**Pressure required for a target density in CaZnTeSe (R3m)**

For CaZnTeSe (R3m), the pressure giving a density of 5.44 g/cm³, within 0.05 g/cm³, was sought. The runs used PBE in SIESTA. Runs were available for 0, 1.5, 3 and 6 GPa, and only for these.

The run at 1.5 GPa came first and yielded 5.21 g/cm³.

The value so far was too low. Because pressure raises the density, the next run used 3 GPa, which gave 5.35 g/cm³.

A further step in the same direction, to 6 GPa, gave 5.59 g/cm³.

The closest result was 5.35 g/cm³, obtained with 3 GPa. No setting fell within the tolerance: the neighbouring settings 3 GPa and 6 GPa gave results on either side of 5.44 g/cm³, and a straight line between them reached it at about 4.1 GPa.